Biaxial strain in the (001) plane required for a target volume per atom of Ti3SiO8 (C2/m)

The biaxial strain in the (001) plane is sought at which Ti3SiO8 (C2/m) has a volume per atom of 9.677 Å³ within 0.020 Å³. Each run is a rigid-ion Morse calculation in LAMMPS 22 Jul 2025. Runs can be performed at -2, -1, 0, +1 and +2 % and at no other setting.

The search begins at +1 %, giving 10.024 Å³. The value so far is too high. Since stretching a crystal usually gives it more volume, the next setting is 0 %, which gives 9.914 Å³.

A straight line through the last two runs reaches the target at about −2.2 %. The nearest available setting, −2 %, gives 9.690 Å³. The target 9.677 Å³ is met within the tolerance, which ends the search after three runs.